You wanted to know what share of In replaced by Sc brings the formation energy of In2O3 (C2/m) to -3.062 eV/atom, give or take 0.070 eV/atom. I ran PBEsol calculations in VASP to find out. I should mention that I'm limited to 0, 33.3, 66.7, 83.3 and 100 %, and runs at any other setting aren't possible.

To begin with I did a run at 100 % and got -3.607 eV/atom.
The first run used a setting at one end of the range, and its result was too low. That leaves only the settings on one side, so I tried 66.7 % next, which gave -2.910 eV/atom.
The results at 66.7 % and 100 % bracket the target, so I went to 83.3 %, between them, and obtained -3.254 eV/atom.
So the search ends without a match. The target, -3.062 eV/atom, falls between the results for the neighbouring settings 66.7 % and 83.3 %, and neither is within the tolerance. The closest result is -2.910 eV/atom, for 66.7 %. On a straight line between the two, the target would be met at about 74 %.